Which of 15 crystals with the Heusler structure has a Grüneisen parameter of 2.186, within 0.030? To answer this, the candidates are calculated one at a time with PET-OMAD-S in UPET.

The table below lists the Debye temperature of each candidate. These values come from earlier calculations.

\begin{tabular}{lr}
\hline
candidate & elastic Debye temperature (K) \\
\hline
YInCu2 & 278 \\
HfNi2Sn & 288 \\
ScGaCu2 & 309 \\
ScInNi2 & 347 \\
LiIn2Ir & 247 \\
LuInCu2 & 246 \\
ZrAlNi2 & 320 \\
LiAlAu2 & 236 \\
LuPd2Sn & 210 \\
TaInNi2 & 293 \\
TiAlCu2 & 398 \\
YInAu2 & 178 \\
ZrAlCu2 & 324 \\
HfAlCu2 & 290 \\
TiAlNi2 & 458 \\
\hline
\end{tabular}

For crystals with the Heusler structure, a higher Debye temperature mostly goes with a smaller Grüneisen parameter. The search uses this as a guide. The search begins with ZrAlCu2, which gives 1.876. The result is too low. The next candidate is LuInCu2, with a lower Debye temperature of 246 K. It gives 2.173. This crystal fits. Two runs were made in all.